The aim of this search is to find which of 12 crystals that contain lanthanum has a transverse speed of sound of 2.55 km/s, within 0.09 km/s. The transverse speed of sound is calculated with PET-OMAD-S in UPET for one candidate at a time.

Earlier calculations give the volume per atom for each candidate, as shown in the following table.

| candidate | structure | volume per atom (Å³) |
|---|---|---|
| La4TeS3 | Pm-3m | 26.986 |
| La2Pd3Pt3 | P-4m2 | 17.748 |
| BaLaAl8 | Cmmm | 21.724 |
| Ca2LaPC | P4mm | 24.503 |
| CaLa | P4/mmm | 37.593 |
| La2Be3P4 | P-6m2 | 21.725 |
| La2WO6 | Ccce | 15.554 |
| La4PS3 | Pm-3m | 25.116 |
| LaSc3N4 | Cmmm | 12.885 |
| LaScAs2 | P4/mmm | 24.933 |
| La3Ge2N3O4 | Immm | 12.591 |
| La4AlAgSn2 | C2/m | 27.110 |

Among crystals that contain lanthanum, earlier results show that those with a larger volume per atom mostly have a lower transverse speed of sound. This trend guided the choice of candidates.

Starting with BaLaAl8, the calculated transverse speed of sound is 2.11 km/s. The value falls short of the target, and the search therefore moves to a smaller volume per atom. For La2Pd3Pt3, with a volume per atom of 17.748 Å³, the result is 2.57 km/s. With this result the search is complete: this crystal is the one that was looked for, and it took two runs to find it.